Finding the biaxial strain in the (11-20) plane that gives NbAu2 (P6/mmm) the wanted density

The question addressed here is at which biaxial strain in the (11-20) plane the density of NbAu2 (P6/mmm) reaches 15.650 g/cm³, within 0.050 g/cm³, and calculations with VASP at the r2SCAN level are used to answer it. It should be kept in mind that the available settings are limited to -4.5, -3, -1.5 and 0 %.

A calculation at −4.5 % provides the starting value of 16.553 g/cm³.

The result so far was too high, and since stretching a crystal usually lowers its density, the next run used −3 %, which gave 16.230 g/cm³.

The last two results, joined by a straight line, point to a setting of about −0.3 %. The nearest one, 0 %, gives 15.636 g/cm³.

As this result falls within the tolerance around the target of 15.650 g/cm³, the search stopped at this point.